Problem: which of 9 crystals that contain tellurium has a volume per atom of 26.2 Å³, to within 0.4 Å³? We calculate the volume per atom with r2SCAN in VASP 6.6.1, one candidate at a time.

For each candidate we already have the mean atomic mass, which is shown here.

| candidate | mean atomic mass (u) |
|---|---|
| CdCu2SnTeSe3 (Amm2) | 90 |
| MgCu2Te2 (P-4m2) | 81 |
| Hg5TeSe2S2 (I-4m2) | 135 |
| NbTeF2 (P4/mmm) | 65 |
| Mg4Te2SeS (C2/m) | 58 |
| HgCdTe2 (Pmc2_1) | 142 |
| Zn2Pb3Te4Se (C2/m) | 134 |
| Zn3Hg3TeS5 (P3m1) | 90 |
| LiInTe2 (I-42d) | 94 |

In earlier work on crystals that contain tellurium, crystals with a higher mean atomic mass mostly had a larger volume per atom. We rely on this trend, within crystals that contain tellurium, to pick the next candidate.

Starting with MgCu2Te2, we find a volume per atom of 23.9 Å³. With the value too low, the next choice is LiInTe2, which has a higher mean atomic mass of 94 u and gives 33.3 Å³. That is too high, so the next candidate has a lower mean atomic mass: CdCu2SnTeSe3, with 90 u. It gives 26.0 Å³. This is the crystal that meets the target of 26.2 Å³, so the search is complete.